**NaF (rock salt): the share of F replaced by Br that gives a chosen band gap**

At which share of F replaced by Br does the band gap of NaF (rock salt) come to 7.697 eV? The tolerance is 0.300 eV. Runs are done with HSE06@PBE in GPAW. The crystal structures were relaxed beforehand with PBEsol. The choice is limited to 0, 25, 50, 75 and 100 %. Runs at other settings are not possible.

The search starts at 0 %, which gives 8.513 eV. An extreme setting was used for the first run. The value it gave was too high. The search can only move one way from there. 25 % came next. It gave 6.880 eV. 0 % and 25 % are adjacent settings. Their results bracket the target of 7.697 eV. Neither lies within the tolerance. The nearer one is 0 %, giving 8.513 eV. The target would be reached at about 12 % on a straight line between them.